### Finding the biaxial strain in the (100) plane that gives Zr3TiO8 (C222) a chosen minimum direct gap

This section determines the biaxial strain in the (100) plane that brings the minimum direct gap of Zr3TiO8 (C222) to 3.189 eV within 0.005 eV. The calculations use PBE+U in SIESTA 5.4.2. We take the crystal structures from relaxations carried out beforehand with PBEsol. We can run the calculation only at -2.25, -1.5, -0.75 and 0 %.

The search opens with a run at −1.5 %. It yields 3.158 eV. The result lies below the target. Since a single run does not show the direction, we try 0 % next and obtain 3.213 eV. The last two runs, joined by a straight line, point to roughly −0.65 %. We choose −0.75 %, the nearest available setting, and find 3.188 eV. This lies within the tolerance, and the search ends after three runs.